### Identifying a crystal with a given formation energy among crystals that contain magnesium

We search 11 crystals that contain magnesium for one with a formation energy of -1.444 eV/atom to within 0.070 eV/atom. Candidates are calculated one after another using PBEsol in GPAW.

The table below lists the mean nearest-neighbour distance of the candidates, as obtained in earlier calculations.

| candidate | structure | mean nearest-neighbour distance (Å) |
|---|---|---|
| MgHg2Te2Se | Imm2 | 2.713 |
| MgSn2O5 | Cmcm | 2.019 |
| Mg8SeS7 | P3m1 | 2.453 |
| SrMgO4 | I422 | 1.803 |
| Mg4ZnHgO6 | P-3m1 | 2.139 |
| Mg2ScTaS6 | Fm-3m | 2.584 |
| Mg4TeSe2S | P3m1 | 2.553 |
| CaMgCl4 | P4/mmm | 2.773 |
| Mg2CdCu3Sb4 | P-42m | 2.667 |
| Mg2ZnO3 | P-6m2 | 2.012 |
| MgCd2HgTe4 | Cm | 2.795 |

In crystals that contain magnesium, as earlier results show, those with a larger mean nearest-neighbour distance mostly also have a higher formation energy. The search is directed accordingly. The first candidate is Mg4TeSe2S, with a formation energy of -1.145 eV/atom. This is too high, so a crystal with a smaller mean nearest-neighbour distance comes next: Mg8SeS7, whose mean nearest-neighbour distance is 2.453 Å. It gives -1.395 eV/atom. The search thus ends with this crystal, which meets the target within the tolerance.